The task is to find the pressure at which the volume per atom of HgGeO3 (R32) reaches 11.36 Å³, within 0.04 Å³. PBEsol calculations in VASP provide the answer. The setup permits calculations at 0, 3, 6 and 12 GPa and at no other settings.

At 12 GPa, the first run yields 11.03 Å³. The current result is too low, and pressure lowers the volume per atom. The search therefore tries 3 GPa next and obtains 11.55 Å³. A straight line through the last two runs reaches the target at about 6.3 GPa. The nearest available setting is 6 GPa, which gives 11.36 Å³. That meets the target of 11.36 Å³ within the tolerance, and the search stops.

The following table collects all runs from this study in the order they were carried out.

| pressure (GPa) | volume per atom (Å³) |
|---|---|
| 12 | 11.03 |
| 3 | 11.55 |
| 6 | 11.36 |